CaS (rock salt): maximum zone-centre phonon frequency without LO shift as controlled by biaxial strain in the (111) plane

Using PET-OMat-S in UPET 0.3.1, the biaxial strain in the (111) plane was adjusted from run to run to bring the maximum zone-centre phonon frequency without LO shift of CaS (rock salt) to 209 cm⁻¹, within 1 cm⁻¹. The available settings are limited to -1.2, 0, +1.2 and +2.4 %.

The search begins at 0 %, which yields 217 cm⁻¹.

Being too high, the first result leaves the direction open. A second run at +1.2 % returns 209 cm⁻¹. As this is close enough to the target of 209 cm⁻¹, no further runs were needed.